The aim is to find, among 9 crystals of space group Fm-3m, one with a linear thermal expansion coefficient at 300 K of 11.58 ×10⁻⁶/K, to within 0.50 ×10⁻⁶/K. Candidates are calculated one after another with PET-OMAD-S, using UPET 0.3.1.

Here are the bulk moduli of all candidates, taken from earlier calculations.

| candidate | bulk modulus (GPa) |
|---|---|
| Cs2AgSbCl6 | 29.63 |
| TaMo3 | 241.56 |
| Ba2RuH6 | 42.17 |
| Cr3Mo | 251.44 |
| TaNbIr6 | 313.69 |
| Ba2ZnWO6 | 135.13 |
| CrW3 | 280.30 |
| WMo3 | 268.82 |
| W3Mo | 286.87 |

The choice is guided by a trend seen earlier for crystals of space group Fm-3m. Those with a higher bulk modulus mostly show a smaller linear thermal expansion coefficient at 300 K.

The search begins with Ba2RuH6, whose linear thermal expansion coefficient at 300 K is 16.78 ×10⁻⁶/K. That is above the target, so the next candidate has a higher bulk modulus: Ba2ZnWO6, at 135.13 GPa. It gives 11.50 ×10⁻⁶/K. The result is within the tolerance. This is the crystal we were searching for.